Goal: an effective hole mass of 0.347 mₑ, within 0.070 mₑ. Candidates: 12 crystals of four elements. Method: WC in SIESTA, one candidate per run. The structures come from an earlier relaxation with PBEsol.

We already have the minimum direct gap of each candidate from earlier calculations. They are listed below.

```
candidate    structure  minimum direct gap (eV)
Zr2HfSiO8          I-4                     4.16
Sr3ZrHfO7         I4mm                     3.41
TiGe2SnO6         P4mm                     2.47
Al4GaAs2P3         R3m                     1.74
ZnCdHgTe3         Imm2                     0.41
ScTaSn2O6        Fm-3m                     1.79
MgCd4Te2Se3        R3m                     0.40
Mg4SiGeO8         P3m1                     3.90
ZrHf2TiO8         P2/m                     2.34
YScAlN3           Imm2                     1.02
YScInN3           Imm2                     1.45
LaYSc2O6          P3m1                     3.40
```

For crystals of four elements, those with a larger minimum direct gap mostly have a larger effective hole mass. This guides the choice.

The calculation for TiGe2SnO6 comes first. It gives an effective hole mass of 0.749 mₑ. Above the target. The next candidate, ScTaSn2O6, has a smaller minimum direct gap of 1.79 eV. It gives 0.374 mₑ. The result meets 0.347 mₑ. This is the crystal we sought, found after two runs.